Finding the biaxial strain in the (111) plane that gives GeFe2O4 (spinel) the volume per atom we want

Which biaxial strain in the (111) plane gives GeFe2O4 (spinel) a volume per atom of 10.209 Å³, to within 0.010 Å³? We find out by calculating with PBEsol in VASP 6.6.1. We can only run calculations at -3, -2, -1 and 0 %, so those are the settings we have to work with.

The first run, at 0 %, gives 10.367 Å³.
Right now we are too high. Here the physics helps: stretching a crystal usually gives it more volume. That points us to −1 %, which gives 10.293 Å³.
A straight line through our last two results says about −2.1 %. We pick −2 %, the setting nearest to it, and get 10.212 Å³.
This one lands close enough to 10.209 Å³, inside the tolerance, and the search ends.